The aim was to find the biaxial strain in the (11-20) plane that brings the density of LaCuO2 (R-3m) to 5.28 g/cm³, within 0.02 g/cm³. I calculated it with HSE06 in the unnamed plane-wave code. I can only run the calculation at the following settings: -3, -1.5, 0, +1.5 and +3 %.

My first run was at 0 %, and the result is 5.38 g/cm³. The current value is too high. From physics, stretching a crystal usually lowers its density. The next setting is therefore +1.5 %, and there the value is 5.29 g/cm³. I accepted this value, since it lies within the tolerance, and made no further runs.